**The strain along [001] under uniaxial stress at which Co2NiS4 (spinel) attains a specified uniaxial stress**

The aim is to find the strain along [001] under uniaxial stress at which Co2NiS4 (spinel) attains a uniaxial stress of 1.85 GPa (tolerance 0.40 GPa). Calculations with PET-OMat-S in UPET are used to answer this. Only the settings -3, -1.5, +1.5 and +3 % are accessible to the calculations.

Starting at −1.5 %, the value obtained is −1.87 GPa.
At this stage the result is too low. It is known that more stretching needs more tensile stress. The search therefore moves to +1.5 %, where the value is 2.06 GPa.
With this result inside the tolerance, the search stops.
By interpolation, a value of precisely 1.85 GPa corresponds to roughly +1.34 %.